The aim was to find the pressure that brings the lattice parameter a of ScRu (CsCl type) to 3.155 Å, within 0.003 Å. The calculations used PBE in Quantum ESPRESSO. No setting other than 0, 2, 4, 6 and 8 GPa is accessible to the calculations.

At 0 GPa, the first calculation gave 3.210 Å. So far the result is too high. It is known that pressure usually shortens the lattice parameters. The search therefore moves to 4 GPa. There the value is 3.181 Å. From the last two runs, a linear estimate puts the target at about 7.6 GPa. The run at the nearest setting, 8 GPa, yielded 3.156 Å. This meets the tolerance. In total, the search required three runs.

A complete record of the runs, in the order in which they were made, is given in the table below.

<table>
<tr><th>pressure (GPa)</th><th>a (Å)</th></tr>
<tr><td>0</td><td>3.210</td></tr>
<tr><td>4</td><td>3.181</td></tr>
<tr><td>8</td><td>3.156</td></tr>
</table>